Which biaxial strain in the (100) plane gives AlGa5P6 (Cm) the wanted density

Search over the biaxial strain in the (100) plane for AlGa5P6 (Cm), target density 3.738 g/cm³, tolerance 0.009 g/cm³. Method PET-OMAD-S, program UPET. Runs can be set up at -1, 0, +1 and +2 %. Intermediate settings are not possible.

Initial setting 0 %. Result: 3.853 g/cm³. With the value too high, +2 % is taken next, since stretching a crystal usually lowers its density. Obtained: 3.739 g/cm³. The target was 3.738 g/cm³, and this result is within tolerance. Done.